Finding the biaxial strain in the (10-10) plane at which AlN (wurtzite) reaches a target c-axis lattice thermal conductivity at 300 K

Target: a c-axis lattice thermal conductivity at 300 K of 334.63 W/(m K) for AlN (wurtzite), with a tolerance of 3.00 W/(m K). We vary the biaxial strain in the (10-10) plane and calculate each case with PBEsol in Quantum ESPRESSO 7.5. Any run has to use one of -3.6, -2.4, -1.2 and 0 %. Settings in between are not available.

Starting from 0 %, we obtain 283.90 W/(m K).

The first run used a setting at the end of the range. Its result was too low. Only settings on one side remain. The next run uses -1.2 %. It gives 315.96 W/(m K).

Drawing a line through the last two points puts the target near -1.9 %. We take -2.4 %, the closest option, and get 336.71 W/(m K).

The result matches 334.63 W/(m K) within the tolerance, which ends the search after three runs.